Which of 10 crystals that contain iron has a net spin moment per atom of 1.30 μB, within 0.06 μB? We calculate the net spin moment per atom for one candidate at a time with PBE in the unnamed plane-wave code. For each candidate, earlier calculations supply the mean nearest-neighbour distance, shown in the table that follows.

| candidate | mean nearest-neighbour distance (Å) |
|---|---|
| Fe3NiPt2 (C2/m) | 2.622 |
| Fe2CoSi (P4/mmm) | 2.445 |
| MnFe4Ni11 (Cm) | 2.488 |
| FeNi3 (Cu3Au type) | 2.506 |
| Fe7Co4Pd3 (P4/mmm) | 2.534 |
| Fe7Co5Ni2 (Cmmm) | 2.457 |
| LiFeAsO4 (Pnma) | 1.825 |
| AlFe6PN2 (I-42m) | 1.986 |
| FeNi3 (I4/mmm) | 2.505 |
| Cs3FeF6 (Fm-3m) | 2.352 |

The search draws on earlier results for crystals that contain iron, which show that a larger mean nearest-neighbour distance mostly comes with a larger net spin moment per atom. The search begins with Cs3FeF6. Its net spin moment per atom comes out at 0.50 μB. Since the value is too low, the next choice is Fe3NiPt2, with a larger mean nearest-neighbour distance of 2.622 Å. The calculation returns 1.62 μB. A linear estimate from the last two results points to a mean nearest-neighbour distance near 2.545 Å. The closest remaining candidate is Fe7Co4Pd3, at 2.534 Å, and it yields 2.01 μB. With Fe7Co4Pd3, the result moves the wrong way despite the rule of thumb. Other factors besides the mean nearest-neighbour distance matter, and the search goes on. Since the value is too high, the next choice is Fe2CoSi, with a smaller mean nearest-neighbour distance of 2.445 Å. The calculation returns 1.26 μB. This crystal matches the target of 1.30 μB, so no further candidate is needed.